Which of the crystals that contain tin has the required density

The task is to find which of 10 crystals that contain tin has a density of 9.333 g/cm³, within 0.300 g/cm³. The density is computed with PBE in VASP, one candidate at a time.

The mean atomic mass is already known for every candidate and is listed below.

```
candidate  structure  mean atomic mass (u)
NbFe3Sn        Pm-3m                 75.83
W4Sn           F-43m                170.81
SnBi2O          R-3m                138.17
TiSnS4        P6/mmm                 49.14
Sn2F3           R-3c                 58.88
HfAg2Sn2      I4/mmm                126.33
ZnSn2N2     P4_2/mmc                 66.16
Ta2Sn         I4/mmm                160.20
CdSnO2         P-6m2                 65.78
LiSn2           P2/c                 81.45
```

We rely on a trend seen earlier for crystals that contain tin: where the mean atomic mass is higher, the density is mostly higher as well. This helps decide which candidate comes next. The first candidate is CdSnO2, and its density comes out at 6.410 g/cm³. To bring the value up toward the target, we try a higher mean atomic mass. HfAg2Sn2, at 126.33 u, gives 9.229 g/cm³. That result is within the tolerance, so this crystal is the one sought.